### Which of the crystals of space group P-4m2 has the wanted Debye temperature

The task is to find a crystal with a Debye temperature of 288.7 K, within 10.0 K, among 9 crystals of space group P-4m2. Each candidate is calculated separately with SevenNet-l3i5 in SevenNet.

Previous calculations supply the volume per atom for all candidates. They are listed below.

```
candidate,volume per atom (Å³)
VFeNi3Pd3,12.873
GaBP2,15.053
Zn5CuO6,12.298
NbGa2W5,16.084
Hf3Ti5N8,10.502
InAlN2,13.097
Cd2TeSe,33.053
MnFeCo3Ni3,11.007
Zn2SeS,21.914
```

Among crystals of space group P-4m2, a larger volume per atom has in earlier results mostly gone together with a lower Debye temperature. The search draws on this tendency. Starting with GaBP2, we obtain 515.1 K. Too high a result points to a crystal with a larger volume per atom. The choice is Cd2TeSe, with 33.053 Å³. It yields 157.7 K. Since the value is too low, the next candidate should have a smaller volume per atom. For Zn2SeS (21.914 Å³), the result is 281.4 K. The result falls within the tolerance around the target. This crystal is therefore the one looked for, found after three runs.